# Screening crystals of three elements for a target value of the refractive index

Among 13 crystals of three elements, one is sought whose refractive index equals 1.54 within 0.04. The candidates are calculated one after the other with PBEsol in VASP. Earlier calculations give the following values of band gap for the candidates.

```
candidate  structure  band gap (eV)
ZrTiO4        Pmc2_1            2.8
ZrSiO4        I4_1/a            4.3
BaSrF4          R-3m            6.7
Hg2IF           I4mm            1.8
RbKS3         Cmc2_1            1.3
GaAlP2        Pmn2_1            1.4
LaGaO3          R-3c            3.7
CdZnS2         P-4m2            1.4
NaScF4          R-3m            6.3
Mg2SnO4        P-3m1            2.0
Rb4SnS4        P-43m            2.0
K4Br3Cl        Pm-3m            4.5
Ba2SrCl6       P-62m            4.2
```

The choice is guided by earlier results for crystals of three elements: where the band gap is larger, the refractive index mostly takes a smaller value.

The first crystal calculated is CdZnS2, with a result of 2.50. To lower the result, the search moves to a larger band gap: NaScF4, with 6.3 eV, gives 1.55. This lies within the tolerance, and the crystal is accordingly the one sought.